The task: find which of 9 films with (110) faces reaches an electron affinity of 4.38 eV, within 0.07 eV, calculating one candidate at a time with rSCAN in GPAW. The crystal structures come from an earlier relaxation with r2SCAN.

The band gap of the candidates, taken from earlier calculations, is listed below.

| candidate | crystal structure | film | band gap (eV) |
|---|---|---|---|
| AlAs(110) | – | 12 Å, As at the surface | 1.366 |
| HgSe(110) | zinc blende | 8.7 Å | 0.870 |
| GaP(110) | zinc blende | 13.6 Å | 1.263 |
| SnC(110) | zinc blende | 8.9 Å, H-capped | 2.071 |
| AgGaS2(110) | I-42d | 12.0 Å | 2.038 |
| Al3SbAs2(110) | – | 12 Å, Sb at the surface | 0.719 |
| Al3As2P(110) | – | 12 Å, P at the surface | 1.360 |
| NaLiSiH6(110) | F-43m | 7.5 Å | 2.120 |
| Al3As2N(110) | – | 12 Å, N at the surface | 0.219 |

Earlier results for films with (110) faces show that those with a larger band gap mostly have lower values of electron affinity. This guides the choice.

The search starts with HgSe(110): 4.75 eV.

The value is too high, so GaP(110) is tried next for its larger band gap of 1.263 eV. It gives 4.38 eV.

This is the crystal that was looked for, and the search ends.